The aim is a density of 5.138 g/cm³ for Ga2In2As3P (P3m1), with a tolerance of 0.010 g/cm³. The required biaxial strain in the (10-10) plane is located by a series of PET-OMAD-S calculations in UPET. The settings considered here are restricted to 0, +1, +2 and +3 %.

The first run, at +1 %, yields 5.167 g/cm³.

It is known that stretching a crystal usually lowers its density. With the current value too high, the calculation was therefore repeated at +3 %, which yielded 5.036 g/cm³.

The target is bracketed by +1 % and +3 %. At +2 %, which lies in between, 5.101 g/cm³ is obtained.

No setting was found that meets the target. The results for +1 % and +2 %, which are adjacent, enclose 5.138 g/cm³, yet both lie outside the tolerance. The nearest value, 5.167 g/cm³, is obtained with +1 %, and a straight line between the two results reaches the target at roughly +1.4 %.

For reference, the runs discussed above are collected in the table below in the sequence in which they were carried out.

```
strain (%)  density (g/cm³)
1                     5.167
3                     5.036
2                     5.101
```